## Screening crystals that contain sulfur for a target volume per atom

This search examines 11 crystals that contain sulfur for a volume per atom of 26.6 Å³, with a tolerance of 0.4 Å³. Each candidate is calculated individually with PBE, using the unnamed code. The following table gives the known mean atomic mass for every candidate.

| candidate | structure | mean atomic mass (u) |
|---|---|---|
| Zn4Cd2Te3S3 | Cm | 80.4 |
| LaGd3S6 | P3m1 | 80.3 |
| MnCr2S4 | spinel | 41.0 |
| SnSO | Pna2_1 | 55.6 |
| KLiAu2S2 | Amm2 | 84.0 |
| KBiS2 | R-3m | 78.0 |
| Zn6Te2SeS3 | P31m | 68.6 |
| ZrHf3Si4S4 | I4mm | 72.3 |
| Cd4Hg2TeS5 | P3m1 | 94.9 |
| MgZnCd2S3O | Pm | 53.3 |
| NiS | R3m | 45.4 |

Earlier results for crystals that contain sulfur show that those with a higher mean atomic mass mostly have a larger volume per atom. This guides the choice of candidates. For LaGd3S6, the first candidate, the volume per atom comes out as 24.8 Å³. As the result falls short of the target, the next candidate should have a higher mean atomic mass. Zn4Cd2Te3S3, at 80.4 u, is chosen and yields 26.5 Å³. The search among the crystals is therefore complete, with this crystal meeting the target of 26.6 Å³.